Setting the minimum direct gap of Na3Sb (P6_3/mmc) by varying the strain along [1-100] under uniaxial stress

At which strain along [1-100] under uniaxial stress does the minimum direct gap of Na3Sb (P6_3/mmc) come to 0.409 eV, within 0.005 eV? This question is answered here with PBEsol calculations in VASP. Only the settings 0, +1, +2 and +3 % were available for the runs.

Starting at 0 %, the calculation returns 0.439 eV.

Run one used an end setting and came out too high. That leaves settings on one side only. Next is +2 %, which gives 0.381 eV.

Drawing a straight line through the last two results, the target would be reached at about +1.0 %. The closest setting available is +1 %, and it gives 0.411 eV.

That is within the tolerance, so this run concluded the search.

All the runs discussed so far are summarised below in the sequence in which they were performed.

| strain (%) | minimum direct gap (eV) |
|---|---|
| 0 | 0.439 |
| 2 | 0.381 |
| 1 | 0.411 |